The task is to find the strain along [001] under uniaxial stress at which the density of PdPb2 (I4/mcm) reaches 11.370 g/cm³, within 0.010 g/cm³. We answer this with PBE calculations in CP2K. Calculations are limited to this set: -3, 0, +1.5 and +3 %.

The first run, at 0 %, gives 11.498 g/cm³.

A value that is too high has to be corrected, and because stretching a crystal usually lowers its density, the correction means going to +3 %. That run gives 11.374 g/cm³.

This is within the tolerance of the target, so the search stops here.